Problem: from 15 crystals of space group Cm that contain nickel, find a crystal with a transverse speed of sound of 2.56 km/s (tolerance 0.04 km/s). The transverse speed of sound is computed with EAM in LAMMPS for one candidate at a time. The table below gives the mean nearest-neighbour distance of every candidate, taken from earlier calculations.

| candidate | mean nearest-neighbour distance (Å) |
|---|---|
| Fe3Co3Ni4Pd2 | 2.5300 |
| Fe3CoNiPd | 2.5348 |
| NiCu3Pt2 | 2.5289 |
| CoNiCu | 2.4890 |
| Ni2PdPt2 | 2.6067 |
| Fe2CoNi | 2.5097 |
| Fe3CoNi3 | 2.4887 |
| NiPt3W | 2.6662 |
| Co3NiCu2 | 2.4972 |
| NiCuAgPd | 2.6555 |
| CoNiPt2 | 2.5447 |
| Co3Ni3Pd4 | 2.5383 |
| Co4NiCu5 | 2.5068 |
| Co4NiCu | 2.4963 |
| Co2Ni3Cu2 | 2.4864 |

For crystals of space group Cm that contain nickel, earlier results suggest that a larger mean nearest-neighbour distance usually comes with a lower transverse speed of sound, so the choice follows that trend.

1. The calculation for Fe2CoNi, the first candidate, gives a transverse speed of sound of 2.34 km/s.
2. Since the value falls short of the target, we turn to a crystal with a smaller mean nearest-neighbour distance, Co2Ni3Cu2 (2.4864 Å). Its result is 2.85 km/s.
3. The last two points, taken on a straight line, give about 2.4996 Å as the mean nearest-neighbour distance for the target. The nearest remaining crystal is Co3NiCu2, at 2.4972 Å, and it yields 2.72 km/s.
4. Linear estimate from the last two results: the target should lie at a mean nearest-neighbour distance near 2.5105 Å. The closest remaining candidate is Co4NiCu5, with 2.5068 Å. Its result is 2.63 km/s.

Taken together, the results so far and the rule that guided the search place the wanted crystal at a mean nearest-neighbour distance between 2.5068 Å and 2.5097 Å. None of the untried candidates falls in that range, so the search ends without a match. The closest result was that of Co4NiCu5, at 2.63 km/s.